The aim is an in-plane stress of -3.57 GPa for Ti2TaMoSi4 (Pmm2), within 0.40 GPa, by changing the biaxial strain in the (001) plane. Each setting was calculated with PET-OMAD-S, using UPET 0.3.1. Keep in mind that we can only run the calculations at -1.5, -0.75, +0.75 and +1.5 %, so the answer has to be one of those settings.

I started at +0.75 %, which gives 1.77 GPa.
The current result is too high, and more stretching needs more tensile stress. Putting those two together, the next setting to try was -1.5 %. It gave -3.80 GPa.
Since this is within the tolerance, the search is finished, with two runs in total.
An interpolation between the runs puts exactly -3.57 GPa at about -1.407 %.